## The strain along [100] under uniaxial stress at which PtSi2SnC2 (Imm2) reaches a given mean nearest-neighbour distance

To find the strain along [100] under uniaxial stress at which PtSi2SnC2 (Imm2) has a mean nearest-neighbour distance of 2.0089 Å (within 0.0009 Å), calculations were run with PBE using the unnamed plane-wave code. Within this data set, results can only be looked up at -1, 0, +1 and +2 %.

The search starts at +2 %, where the result is 2.0212 Å. So far the value is too high. It is known that stretching a crystal usually moves its atoms apart. This points to +1 % as the next setting, and the run there gives 2.0153 Å.

From a straight line through the last two points, the target lies at about -0.1 %. The run at 0 %, which is closest to that, gives 2.0095 Å. That lies close enough to the target of 2.0089 Å, so no further runs are needed.

The table below lists all of the runs described above, in the order in which they were made.

```
strain (%)	mean nearest-neighbour distance (Å)
2	2.0212
1	2.0153
0	2.0095
```